Which of 10 sheets that contain sulfur has an electron affinity of 3.8 eV, within 0.1 eV? Candidates are calculated one at a time with r2SCAN+SOC in the unnamed code.

Known band gaps of the candidates, taken from earlier calculations:

| candidate | band gap (eV) |
|---|---|
| TaRhS4 | 0.707 |
| Cu2SO4 | 2.401 |
| WMoS4 | 1.660 |
| PtS2 | 2.010 |
| NbReS4 | 1.189 |
| Au2SO4 | 2.020 |
| WS2 | 1.663 |
| HfSeS | 1.123 |
| TiSn3SeS7 | 0.779 |
| TiS2 | 0.310 |

Among sheets that contain sulfur, a larger band gap has mostly gone with a smaller electron affinity in earlier results, so the choice is made with that in mind.

1. A first calculation on WS2 returns 4.0 eV.
2. The result lies above the target, so the search moves to a larger band gap. PtS2, at 2.010 eV, gives 4.6 eV.
3. PtS2 moves the value away from the target, contrary to the rule of thumb. The band gap alone does not decide the outcome, so the search continues. With the value too high, Cu2SO4 comes next for its larger band gap of 2.401 eV, and it gives 3.0 eV.
4. A linear estimate from the last two results places the target near a band gap of 2.205 eV. The closest remaining candidate is Au2SO4 (2.020 eV), which gives 3.9 eV.

Close enough to 3.8 eV. This crystal is the one, found after four runs.